We search 11 crystals that contain tellurium for one with a band gap of 2.8 eV, within 0.1 eV, and calculate each candidate in turn with r2SCAN+rVV10 in the unnamed code.

The following table gives the mean atomic mass, known in advance, for each candidate.

| candidate | mean atomic mass (u) |
|---|---|
| HfTeS (P3m1) | 112.7 |
| RhTe2 (P-3m1) | 119.4 |
| BiTe (Fm-3m) | 168.3 |
| CdTe (zinc blende) | 120.0 |
| TeO2 (P2_12_12_1) | 53.2 |
| MoTe2 (2H-MoS2 type) | 117.0 |
| PbTe (zinc blende) | 167.4 |
| HgTe (P3_221) | 164.1 |
| TiTe2 (CdI2 type) | 101.0 |
| MoTe2 (P-6m2) | 117.0 |
| LiInTe2 (chalcopyrite) | 94.2 |

Among crystals that contain tellurium, a higher mean atomic mass mostly goes with a smaller band gap, according to earlier results. This guides which candidate we try.

For RhTe2, the first candidate, we get 0.0 eV.

We need a higher result, so we take TeO2, with a lower mean atomic mass of 53.2 u. The calculation gives 3.5 eV.

We need a lower result, so we take TiTe2, with a higher mean atomic mass of 101.0 u. The calculation gives 0.0 eV.

The result is too low. Next comes LiInTe2, whose mean atomic mass is lower at 94.2 u, and it yields 1.9 eV.

The search ends here without a match. The results so far and the search rule place the wanted crystal at a mean atomic mass between 53.2 u and 94.2 u, but none of the untried candidates falls in that range. The closest result is that of TeO2, at 3.5 eV.